Target: an effective electron mass of 0.580 mₑ, within 0.010 mₑ. Candidates: 10 crystals that contain oxygen. Each is calculated with PBEsol in ABINIT, one at a time. For each candidate, the minimum direct gap from earlier calculations is shown in the table.

| candidate | structure | minimum direct gap (eV) |
|---|---|---|
| BaSrHf2O6 | Imm2 | 3.979 |
| Ga3InO6 | R3 | 2.230 |
| LaLuAl2O6 | I-42m | 3.836 |
| LiAsO3 | R-3c | 2.394 |
| Li2CdSiO4 | C2/m | 2.681 |
| LiCuO | Cmme | 1.199 |
| BaNaNbSnO6 | F-43m | 3.329 |
| K3TaNb2O9 | P4mm | 2.338 |
| Zn2Al3InO8 | R-3m | 2.979 |
| BaSrZr2O6 | Imm2 | 3.594 |

Earlier results for crystals that contain oxygen show that those with a larger minimum direct gap mostly have a larger effective electron mass. This guides the choice.

1. We start with BaNaNbSnO6, which gives 0.377 mₑ.
2. To bring the value up, a crystal with a larger minimum direct gap is chosen. This is BaSrHf2O6 (3.979 eV), which gives 0.587 mₑ.

This crystal is the one that was looked for.